# Which of the crystals that contain tin has the wanted density?

The aim here is to find, among 12 crystals that contain tin, one with a density of 10.45 g/cm³ to within 0.30 g/cm³. Each candidate is calculated in turn using LDA in GPAW 26.7.0. The mean atomic mass is already known for each candidate and is listed below.

| candidate | structure | mean atomic mass (u) |
|---|---|---|
| KSnAs | P6_3mc | 77.58 |
| Cu3Sn | P6_3/mmc | 77.34 |
| AuSn2 | I4/mmm | 144.80 |
| SnPb2TeSe2 | I4/mmm | 136.44 |
| Mg2SnPCl3 | P4/mmm | 43.52 |
| GeSnO2 | P4mm | 55.83 |
| Si7Sn | P-43m | 39.41 |
| BeSnP2 | I-42d | 47.42 |
| SnC | zinc blende | 65.36 |
| ZrHfSn2S8 | P3m1 | 63.63 |
| Li2CuSn | F-43m | 49.03 |
| Ag3Sn | Cu3Au type | 110.58 |

Looking at earlier results for crystals that contain tin, a higher mean atomic mass usually comes with a higher density. The search makes use of this. The first candidate is GeSnO2, with a density of 6.34 g/cm³. That is too low, so we turn to a crystal with a higher mean atomic mass: Ag3Sn, whose mean atomic mass is 110.58 u. It gives 10.49 g/cm³. This crystal fits the target of 10.45 g/cm³, which ends the search.